### Screening of crystals that contain arsenic for a specified density

To determine which of 13 crystals that contain arsenic has a density of 3.07 g/cm³ (tolerance 0.20 g/cm³), successive MACE-MPA-0 calculations were performed in MACE, one candidate at a time.

The candidates and their known mean atomic masses are listed in the table below.

```json
[
  {"candidate": "Al4Ga3As3P4 (R3m)", "mean atomic mass (u)": 48},
  {"candidate": "Ga3Sb2As (Imm2)", "mean atomic mass (u)": 88},
  {"candidate": "AlGaIn2As3P (R3m)", "mean atomic mass (u)": 73},
  {"candidate": "Ga4SbAsP2 (Cm)", "mean atomic mass (u)": 67},
  {"candidate": "Al5SbAs3P (Imm2)", "mean atomic mass (u)": 51},
  {"candidate": "TaNb3Bi2As2 (Pmm2)", "mean atomic mass (u)": 128},
  {"candidate": "TiGe3As4O2 (P1)", "mean atomic mass (u)": 60},
  {"candidate": "PdAs2 (C2/c)", "mean atomic mass (u)": 85},
  {"candidate": "Al2AsP (Pmn2_1)", "mean atomic mass (u)": 40},
  {"candidate": "GaB2As2P (P3m1)", "mean atomic mass (u)": 45},
  {"candidate": "Na3As (P6_3/mmc)", "mean atomic mass (u)": 36},
  {"candidate": "GdAs (NiAs type)", "mean atomic mass (u)": 116},
  {"candidate": "TaAsO4 (Pc)", "mean atomic mass (u)": 53}
]
```

The selection relied on a trend seen in earlier results for crystals that contain arsenic, in which a higher mean atomic mass usually accompanies a higher density. For the first candidate, Ga3Sb2As, the calculation gave 5.27 g/cm³. With the result above the target, the search moved to TaAsO4, whose mean atomic mass is lower at 53 u, and obtained 6.57 g/cm³. The calculation for TaAsO4 moved the result in the wrong direction, showing that other factors besides the mean atomic mass play a part. The search went on. To lower the value, a candidate with a lower mean atomic mass was selected. Na3As, with 36 u, gave 2.36 g/cm³. Fitting a straight line to the last two results suggests a mean atomic mass of roughly 39 u. Al2AsP, at 40 u, is the closest of the candidates left and gave 3.02 g/cm³. As the value lies within the tolerance, this is the crystal sought, found after four runs.